Goal: among 11 crystals of four elements, find one with a mean nearest-neighbour distance of 2.19 Å within 0.02 Å. Each candidate is calculated in turn with MACE-MPA-0 using MACE.

Listed below: the known mean atomic mass of all candidates.

| candidate | structure | mean atomic mass (u) |
|---|---|---|
| HfSnPb2O6 | P4/m | 80.8 |
| InBAsP | Pm | 57.9 |
| La2CoNiSe6 | R-3 | 86.9 |
| Zn2CdCuO4 | P3m1 | 46.3 |
| Lu2MgTiO6 | P4/mmm | 51.8 |
| MgZnSn2O6 | R3 | 42.3 |
| Ti2NiPtSi2 | P2_1/m | 67.6 |
| Mg3Zn4CdS8 | Pm | 44.0 |
| ZrHfCo4Ge4 | Cmmm | 79.6 |
| Sr2ZrRuO6 | I4/m | 46.4 |
| Cd3Ge3Te5S | Pmmm | 102.1 |

Among crystals of four elements, earlier results show that a higher mean atomic mass mostly goes with a larger mean nearest-neighbour distance, and the choice follows this. A first calculation, for Cd3Ge3Te5S, returns 2.94 Å. Above target, so the search moves to a lower mean atomic mass: Sr2ZrRuO6 at 46.4 u gives 2.15 Å. Linear estimate: a mean atomic mass near 49.2 u. The closest remaining candidate is Lu2MgTiO6 at 51.8 u, which yields 2.03 Å. This time the rule fails: Lu2MgTiO6 moves away from the target, so more than mean atomic mass is at play. The search proceeds. With the value too low, InBAsP is tried next for its higher mean atomic mass of 57.9 u. Result: 2.21 Å. That matches the target of 2.19 Å, so this is the crystal the search was looking for. Total: four runs.